The task is to pick, from 13 crystals of space group C2/m, the one whose bulk modulus is 44 GPa within 6 GPa. We work through the candidates one by one, using MACE-MPA-0+D3(BJ) in MACE.

The table below lists the formation energy of each candidate, taken from earlier calculations.

| candidate | formation energy (eV/atom) |
|---|---|
| LiBiBr4 | -1.29 |
| MgSiO3 | -2.84 |
| ScZn2Al2InO8 | -2.56 |
| LuScO3 | -3.78 |
| Zn2AlGa2InO8 | -2.10 |
| Mg4ZnO5 | -2.68 |
| YGaO3 | -2.93 |
| Hf2PtS6 | -1.20 |
| Y6TaNbO14 | -3.57 |
| HfSn4S10 | -0.77 |
| Bi4Se3S3 | -0.47 |
| Sc2InCu3O6 | -2.07 |
| GeSnSe4 | -0.30 |

When we look at earlier results for crystals of space group C2/m, a higher formation energy tends to go with a lower bulk modulus. That gives us a sensible way to choose.

To begin, we take Bi4Se3S3, which gives 35 GPa. The result is below the target. Following the rule of thumb, we move to a lower formation energy and choose HfSn4S10 (-0.77 eV/atom), which gives 43 GPa. This lies within the tolerance, so the search ends with this crystal.